# Finding a target maximum atomic spin moment among crystals of space group Cm

Among 11 crystals of space group Cm, we looked for one with a maximum atomic spin moment of 0.98 μB, within 0.10 μB. The maximum atomic spin moment was calculated with PBE in CP2K, candidate by candidate.

Earlier calculations gave the volume per atom of each candidate. The table lists them.

```
candidate    volume per atom (Å³)
Ca2Ir2SO5                   12.78
MnH4BrClO2                  14.96
Hf2TiVO8                    13.33
NiH4BrClO2                  13.71
MnZnO2                      12.85
Hf3VO8                      13.88
Ti3VO8                      12.13
MnHg5Te4Se2                 34.04
MnZn5Te4Se2                 28.04
TaNbCoO6                    12.56
MnCd5Te4Se2                 33.37
```

Among crystals of space group Cm, a larger volume per atom had mostly gone with a larger maximum atomic spin moment in earlier results. We used this to choose.

MnH4BrClO2 was calculated first. The maximum atomic spin moment was 4.83 μB. The result was above the target. We chose Ti3VO8, whose volume per atom was smaller at 12.13 Å³. It gave 1.02 μB. This crystal met the target of 0.98 μB. The search ended.